**Finding the thickness of a film with (110) faces at which CaMgGe (half-Heusler) reaches a set ionisation energy**

For CaMgGe (half-Heusler), find the thickness of a film with (110) faces at which the ionisation energy comes to 3.188 eV within 0.010 eV. Each run is a calculation with WC in SIESTA 5.4.2. The crystal structures were relaxed beforehand with another method, PBE. At settings other than 4.8, 9.6, 14.4 and 19.2 Å, no runs are possible.

Starting at 4.8 Å, the result is 2.814 eV. Result of the first run: too low, at an extreme setting. That leaves the settings on one side only. Next: 9.6 Å, which gives 3.186 eV. The search therefore ends here, after two runs, with a result close enough to 3.188 eV.